The target is a density of 3.034 g/cm³ for Ca3In (Fm-3m), within 0.005 g/cm³. To find the biaxial strain in the (001) plane that gives it, runs with r2SCAN in VASP 6.6.1 were made. Only the following settings are available for the runs: -2, -1, 0, +1 and +2 %.

The search begins at 0 %, which gives 2.993 g/cm³. So far the value is too low. Since stretching a crystal usually lowers its density, the next setting lies on the side that corrects this, and -2 % gives 3.035 g/cm³. That is close enough to 3.034 g/cm³, so the search stops after two runs. For exactly 3.034 g/cm³, interpolation between the runs suggests a setting of about -1.95 %.